Screening crystals of space group Cm that contain phosphorus for a target band gap

Goal: one of 10 crystals of space group Cm that contain phosphorus with a band gap of 0.30 eV, within 0.04 eV. Candidates are calculated singly with PBE in Quantum ESPRESSO 7.5.

Earlier calculations provide the formation energy for all candidates, as follows.

| candidate | formation energy (eV/atom) |
|---|---|
| In8SbP7 | -0.2034 |
| Al2B4P5N | -0.3963 |
| Al5Ga3SbP7 | -0.4635 |
| Ga3In3Sb4AsP | -0.1560 |
| Al3Ga2As3P2 | -0.4724 |
| B4PN3 | -0.5779 |
| Ga4In4As3P5 | -0.2898 |
| Al4Sb3P | -0.2476 |
| Ga4SbAs4P | -0.1656 |
| AlGa3Sb3P | -0.2028 |

In earlier results for crystals of space group Cm that contain phosphorus, the band gap mostly went down when the formation energy went up. This guides the search.

The first candidate is AlGa3Sb3P, with a band gap of 0.00 eV. Too low, so I move to a lower formation energy and pick Ga4In4As3P5 (-0.2898 eV/atom). The result is 0.28 eV. This crystal meets the target, and I end the search.